The target is a distance to the site's neighbours of 2.8155 Å for AuSn (NiAs type), with a tolerance of 0.0070 Å. The share of Au replaced by Cu is varied, and each setting is calculated with LDA in VASP 6.6.1. Only the values 0, 6.25, 12.5 and 25 % can be sampled in the calculations.

The first run, at 12.5 %, gives 2.7200 Å. Too low so far. To find the direction, a second run is made at 6.25 %, giving 2.7247 Å.

The last change helped but fell short. At 0 %, further along, the result is 2.8166 Å. The value is within the tolerance. No further runs are needed. The search took three runs.